Which of 10 crystals that contain cobalt has a formation energy of 0.131 eV/atom, within 0.020 eV/atom? The formation energy is calculated for one candidate at a time with PBEsol in GPAW 26.7.0. The mean atomic mass of each candidate is already known:

```
candidate,structure,mean atomic mass (u)
TiCo6Si6,P6/mmm,44
VGaCo2,Pm-3m,60
MnCo5Pd2,I4/mmm,70
MnFeCo2Ni4,C2/m,58
LuCo3Ag2,P6/mmm,95
NbCo2,cubic Laves,70
CoNiGe2,P4/mmm,66
VCo3Ni2SiGe2,Pm,58
Ti2Co5Ir,Amm2,73
Co2GeP,P-6m2,55
```

Candidates are selected according to a trend among crystals that contain cobalt: earlier results show that a higher mean atomic mass mostly goes with a higher formation energy.

VGaCo2 is taken first and gives −0.278 eV/atom.

To raise the result, Ti2Co5Ir, with a higher mean atomic mass of 73 u, is calculated next: −0.324 eV/atom.

The result for Ti2Co5Ir moved away from the target, against the rule of thumb, so mean atomic mass is not the only factor. Since the value is too low, LuCo3Ag2 follows, with its higher mean atomic mass of 95 u. The result is 0.121 eV/atom.

This crystal meets the criterion, and the search concludes after three runs.